For a set of 12 point defects in crystals that contain nitrogen, a candidate with a defect formation energy of 3.230 eV, within 0.300 eV, was sought. The calculations were performed with MACE and MACE-MPA-0+D3(BJ), one candidate at a time.

The following table lists the candidates together with their outward shift of the neighbours, taken from earlier calculations.

| candidate | crystal structure | defect | mean outward shift of neighbours (Å) |
|---|---|---|---|
| Y2Sc3AlN6 | C2/m | N vacancy (site 1 of 2), cell of 35 atoms | 0.12 |
| Sc3In2N5 | R-3m | Sc vacancy (site 1 of 2), cell of 29 atoms | 0.14 |
| SiGeN2O | Cm | Ge vacancy, cell of 29 atoms | −0.04 |
| Zr3Hf3N8 | Imm2 | Hf vacancy (6-fold site), cell of 27 atoms | 0.18 |
| Cu3N | ReO3 type | N vacancy, cell of 31 atoms | −0.12 |
| Sc5InN6 | C2/m | N vacancy (next to 6 Sc), cell of 23 atoms | 0.07 |
| AgCNO | Cmcm | N vacancy, cell of 31 atoms | −0.63 |
| AlB3P2N2 | Cm | B vacancy (site 1 of 3), cell of 31 atoms | −0.61 |
| Si4GeSnN8 | Pm | N vacancy (site 7 of 8), cell of 27 atoms | 0.00 |
| AlB2PN2 | Cm | N vacancy (next to 2 B), cell of 35 atoms | 0.17 |
| Ga6PN5 | Cm | Ga vacancy (site 2 of 6), cell of 23 atoms | 0.22 |
| Al2PN | R3m | P vacancy, cell of 51 atoms | −0.24 |

Candidates were selected with the help of earlier results for point defects in crystals that contain nitrogen, which show that a larger outward shift of the neighbours mostly coincides with a higher defect formation energy.

Initially, the Sc vacancy in Sc3In2N5 was calculated, and its defect formation energy was found to be 6.766 eV. As the value was too high, the N vacancy in Cu3N was taken next because of its smaller outward shift of the neighbours of −0.12 Å. A value of 0.464 eV was obtained. According to a linear estimate, the target corresponded to an outward shift of the neighbours of about −0.01 Å. The next candidate was the N vacancy in Si4GeSnN8 (0.00 Å), which gave 1.178 eV. A crystal with a larger outward shift of the neighbours was required, since the result was too low. For the N vacancy in Y2Sc3AlN6, with 0.12 Å, the calculation yielded 3.001 eV. Agreement within the tolerance was thereby obtained, and the search among the crystals was ended after four runs.